Among crystals that contain oxygen, one crystal with the wanted minimum direct gap

Calculations with revPBE+D3(BJ) in Quantum ESPRESSO 7.5 are used to identify which of 13 crystals that contain oxygen reaches a minimum direct gap of 2.61 eV, within 0.20 eV. The candidates are treated one at a time. Each candidate's volume per atom is known from earlier work of this kind and is shown in the following table.

| candidate | structure | volume per atom (Å³) |
|---|---|---|
| InCuO2 | R-3m | 13.746 |
| LiBiO2 | P4mm | 13.500 |
| LaAlO3 | cubic perovskite | 10.825 |
| MgGeO3 | P4mm | 11.344 |
| SiGeO4 | Cmmm | 8.665 |
| SiO2 | rutile | 7.779 |
| SiO2 | I4_1/amd | 8.526 |
| InAgO2 | R-3m | 14.869 |
| MgZnO2 | R-3m | 9.558 |
| SrO | rock salt | 17.098 |
| GeO2 | rutile | 9.560 |
| NaTlO2 | R-3m | 13.610 |
| BaO | rock salt | 21.469 |

For crystals that contain oxygen, earlier work suggests a general tendency: where the volume per atom is larger, the minimum direct gap is mostly smaller. The search makes use of this. The search starts with SiO2 (rutile), which gives 5.63 eV. The result exceeds the target, and the search turns to a larger volume per atom. The choice is InCuO2, at 13.746 Å³, which yields 0.80 eV. The target should lie near a volume per atom of 11.510 Å³, by a straight line through the last two results. MgGeO3 has 11.344 Å³, the nearest value left. The calculation gives 2.61 eV. This crystal fulfils the requirement, and no further candidates need to be examined.